This memo reports a search among 10 crystals that contain vanadium for one with a Young's modulus of 163.6 GPa, to within 20.0 GPa. Candidates are calculated one after another with LDA using VASP. For each candidate, the volume per atom is already known from earlier calculations:

| candidate | volume per atom (Å³) |
|---|---|
| Ta2VN3 (P-6) | 10.34 |
| V4N3O (Pm-3m) | 8.35 |
| VO2 (fluorite) | 8.41 |
| VC (rock salt) | 8.57 |
| Sc2VN3 (P-3m1) | 9.84 |
| HfVSi2 (Pmmm) | 14.46 |
| VWSi2 (Pmmm) | 13.23 |
| V3Al3N8 (P-6) | 12.17 |
| Ti2VB6 (R-3m) | 7.97 |
| NaVSeS (P-6m2) | 16.68 |

Earlier results for crystals that contain vanadium show that those with a larger volume per atom mostly have a lower Young's modulus. This guides the choice of candidates.

Run 1: Ta2VN3, with 466.2 GPa. Next, HfVSi2, picked for its larger volume per atom of 14.46 Å³ because the last value was too high. It returns 158.6 GPa. The crystal meets the requirement, so no further candidates are checked. Total: two runs.